At which strain along [010] under uniaxial stress does the volume per atom of MgSnO2 (P2_1/m) come to 15.794 Å³, within 0.009 Å³? Calculations with PBEsol in VASP answer this. Runs are possible at -1, -0.5, 0, +0.5 and +1 % only.

The initial setting is 0 %, and the result is 15.896 Å³.

So far the result is too high, and stretching a crystal usually gives it more volume. The next run therefore uses -1 % and yields 15.799 Å³. This lies within the tolerance, so the search stops here.